We want to find, among 13 films with (001) faces, one with an ionisation energy of 7.76 eV (within 0.20 eV). Each candidate is calculated in turn using HSE06 in VASP 6.6.1. The atomic positions and cell shapes were taken from a prior PBEsol relaxation.

For each candidate we already have the band gap from earlier calculations:

```
candidate          crystal structure                     film  band gap (eV)
ScNbO4(001)                     P2/c                   10.1 Å            4.6
SrCa2O3(001)                       –  14 Å, Sr at the surface            2.8
Ta2O5(001)                      C2/c                   13.4 Å            4.1
NiWO4(001)                      P2/c                    7.4 Å            3.2
Zn3W3Se4O8(001)                    –   7 Å, Se at the surface            0.7
Mg5Zn3Hg2O10(001)                  –  11 Å, Hg at the surface            0.8
CaTiO3(001)                     Pnma                    5.3 Å            4.6
La2O3(001)                     P-3m1                   18.1 Å            5.3
HfO2(001)                       Pbca                   15.1 Å            4.8
Mg2PbSe3(001)                      –   9 Å, Mg at the surface            0.9
HfNb2O6(001)                P4_2/mnm                    4.5 Å            3.0
Ca2MgO3(001)                       –  14 Å, Mg at the surface            4.4
HfWO4(001)                      P2_1                   10.3 Å            0.2
```

In films with (001) faces, the band gap and ionisation energy have tended to move together in earlier results: a larger band gap mostly means a higher ionisation energy. That guides the search.

I started with Ta2O5(001), whose ionisation energy comes out as 9.55 eV. The value is above the target. A crystal with a smaller band gap is needed, so I took SrCa2O3(001) (band gap of 2.8 eV), and it gives 3.90 eV. A straight line through the last two results puts the target at a band gap of about 3.7 eV. Of the remaining candidates, NiWO4(001) is closest, at 3.2 eV, and it gives 7.87 eV. So this is the one, and the search ends after three runs.